# SnO2 (rutile): setting the mean nearest-neighbour distance by thickness of a film with (100) faces

Target: a mean nearest-neighbour distance of 2.066 Å for SnO2 (rutile), within 0.002 Å. The setting varied is thickness of a film with (100) faces, and each run uses PBE in VASP 6.6.1. Runs can be performed only at 4.8, 7.2, 9.7 and 12.1 Å.

A first run at 4.8 Å yields 2.035 Å. The first run used a setting at one end of the available range, and its value was too low. Only settings on one side therefore remain, and the next is 7.2 Å, which gives 2.051 Å.

The last step helped but did not reach the target. The next run, at 12.1 Å, gives 2.066 Å. The result is close enough to the target, and no further runs are needed.